**Crystals of space group Cmmm: selecting by longitudinal speed of sound**

Search among 11 crystals of space group Cmmm for a longitudinal speed of sound of 5.042 km/s, within 0.100 km/s. Each longitudinal speed of sound is calculated separately, with PBE in VASP. We start from known values. Earlier calculations give the following mean nearest-neighbour distance for the candidates:

| candidate | mean nearest-neighbour distance (Å) |
|---|---|
| RhIrO4 | 1.97 |
| AgMo3 | 2.72 |
| ZnCdO2 | 2.05 |
| YTaO4 | 2.04 |
| Nb4CN3 | 2.19 |
| TaInS2O2 | 2.18 |
| ZrW | 2.89 |
| TaVO4 | 2.00 |
| Fe5Ni | 2.46 |
| Hf2AlGa | 2.96 |
| RbKSr2Cl6 | 2.98 |

In crystals of space group Cmmm, the longitudinal speed of sound is mostly lower where the mean nearest-neighbour distance is larger. Earlier results show this, and we use it to choose.

YTaO4 is calculated first. It gives 6.364 km/s. The result is above the target. So the next pick is Fe5Ni, with a larger mean nearest-neighbour distance of 2.46 Å. It gives 5.866 km/s. Since the result is too high, the next candidate has a larger mean nearest-neighbour distance. This is ZrW, with 2.89 Å. Its result: 4.361 km/s. Draw a straight line through the last two results. The target falls at a mean nearest-neighbour distance of roughly 2.70 Å. Next: AgMo3, with 2.72 Å. It gives 5.003 km/s. The tolerance is met, so this is the crystal we wanted.